The question here is at which biaxial strain in the (001) plane the in-plane stress of TaNbAl6 (P4/mmm) reaches 3.2 GPa, within 0.3 GPa. We'll answer it with PBEsol calculations in VASP 6.6.1. We can only run it at -1, -0.5, +0.5 and +1 %, so those are the settings to pick from.

Our first run is at −0.5 %, and it comes out at −1.8 GPa. We know that more stretching needs more tensile stress. With the current value too low, the sensible next step is +0.5 %, and that gives 1.6 GPa. A straight line through the last two runs hits the target at about +0.97 %. The nearest setting we can use is +1 %, which gives 3.2 GPa. That's within the tolerance of the target, so we can stop here.